We search 11 crystals that contain oxygen for a band gap of 3.805 eV, within 0.200 eV. The calculations use PBE+SOC in VASP. One candidate is done at a time.

Each candidate has a known volume per atom from earlier work. The values are these:

| candidate | structure | volume per atom (Å³) |
|---|---|---|
| BaSnO3 | cubic perovskite | 14.67 |
| SrTiO3 | cubic perovskite | 12.27 |
| CaTiO3 | cubic perovskite | 11.74 |
| MgO | rock salt | 9.57 |
| HfO2 | fluorite | 10.88 |
| SnO2 | fluorite | 11.27 |
| BaTiO3 | cubic perovskite | 13.14 |
| In2O | Pn-3m | 22.63 |
| PbTiO3 | cubic perovskite | 12.42 |
| Cu2O | Pn-3m | 13.33 |
| ZrO2 | fluorite | 11.17 |

For crystals that contain oxygen, a larger volume per atom mostly goes with a smaller band gap. We use this to pick the next candidate.

For BaTiO3, the first candidate, the calculation gives 1.653 eV. Too low. Next comes a crystal with a smaller volume per atom, MgO (9.57 Å³). Result: 4.482 eV. Draw a straight line through the last two results. The target falls at a volume per atom of roughly 10.42 Å³. Next: HfO2, with 10.88 Å³. It gives 3.780 eV. That is close enough to 3.805 eV. This crystal is the answer.